Among 11 films with (11-20) faces that contain sulfur, we looked for a crystal whose electron affinity came to 3.661 eV, to within 0.040 eV, running PBEsol in VASP for one candidate at a time.

The table below gave the band gap for every candidate, taken from earlier calculations.

| candidate | crystal structure | film | band gap (eV) |
|---|---|---|---|
| ZnCd3Se2S2(11-20) | R3m | 6.2 Å | 1.7 |
| Li2In2TeS3(11-20) | – | 8 Å, Te at the surface | 1.9 |
| MgZn4Se4S(11-20) | R3m | 6.0 Å | 2.2 |
| Be4CdSe2S3(11-20) | R3m | 3.6 Å | 3.2 |
| ZnS(11-20) | wurtzite | 11.3 Å | 2.6 |
| Sn5Se4S(11-20) | R-3m | 4.2 Å | 1.2 |
| Pb2SeS(11-20) | R-3m | 4.3 Å | 1.6 |
| Cd2HgSeS2(11-20) | P3m1 | 6.3 Å | 1.3 |
| Hg2SeS(11-20) | P3m1 | 8.5 Å | 0.9 |
| Zn4SeS3(11-20) | P3m1 | 9.6 Å | 2.3 |
| Cd5Se2S3(11-20) | R3m | 4.2 Å | 2.0 |

The choice was guided by earlier results for films with (11-20) faces that contain sulfur, where those with a larger band gap mostly had a smaller electron affinity.

The search began with ZnCd3Se2S2(11-20), at 4.078 eV. It was too high, so we went for a crystal with a larger band gap. That was Zn4SeS3(11-20), at 2.3 eV, and it came out at 3.635 eV. That matched the target of 3.661 eV, and the search ended after two runs.